# Screening crystals that contain cobalt for a prescribed density of states near the Fermi level

Among 12 crystals that contain cobalt, we seek one with a density of states near the Fermi level of 0.72 states/eV per atom within 0.03 states/eV per atom. The density of states near the Fermi level is calculated for one candidate at a time with WC in SIESTA. All calculations were performed on structures previously relaxed at the PBEsol level.

The mean atomic mass of each candidate, already known, is listed below.

| candidate | structure | mean atomic mass (u) |
|---|---|---|
| CoPd6Pt | R-3m | 111.6 |
| Fe2CoPtB2 | Cm | 64.6 |
| Al6CoCu2Ag | P3m1 | 45.6 |
| Co3Mo | P6_3/mmc | 68.2 |
| Fe2CoNi5 | Pmmm | 58.0 |
| LiCo2Si | Heusler | 38.2 |
| CoCu | WC type | 61.2 |
| Co4SiGe | P-6m2 | 56.1 |
| CoB | NiAs type | 34.9 |
| TaCo3 | Cu3Au type | 89.4 |
| Co3Pd2MoSi3 | Amm2 | 63.3 |
| Co4NiPd3 | Amm2 | 76.7 |

For crystals that contain cobalt, prior data suggest that the mean atomic mass and the density of states near the Fermi level rise together: a higher mean atomic mass mostly coincides with a higher density of states near the Fermi level. This relation is used to guide the search.

1. The first candidate is TaCo3, with a calculated density of states near the Fermi level of 0.97 states/eV per atom.
2. This result is too high, so a crystal with a lower mean atomic mass is chosen next: Co4NiPd3, with a mean atomic mass of 76.7 u. It gives 1.01 states/eV per atom.
3. The result for Co4NiPd3 moved away from the target, contrary to the rule of thumb, indicating that the mean atomic mass is not the only factor. The search continues. With the result too high, Fe2CoNi5 is selected for its lower mean atomic mass (58.0 u). Its calculated value is 0.63 states/eV per atom.
4. The linear estimate based on the preceding two results gives a mean atomic mass of roughly 62.4 u. We therefore calculate Co3Pd2MoSi3 (63.3 u), the closest remaining candidate, and obtain 0.73 states/eV per atom.

This identifies the crystal sought, and no further candidates need to be examined.